**Search over biaxial strain in the (0001) plane for a target mean nearest-neighbour distance in Si3Ge3N8 (P-6)**

Our aim was to locate the biaxial strain in the (0001) plane at which Si3Ge3N8 (P-6) has a mean nearest-neighbour distance of 1.749 Å, allowing a deviation of 0.001 Å, and we did this through a series of PBEsol calculations in Quantum ESPRESSO. Our runs are restricted to -3, -2, -1 and 0 %, which means any answer must come from among these points.

The search opened with a run at 0 %, which gave 1.766 Å. The value obtained so far was too high, and since stretching a crystal usually moves its atoms apart, the search moved to −2 %, which gave 1.749 Å. The result matches the target of 1.749 Å within the tolerance, and with two runs made the search was finished.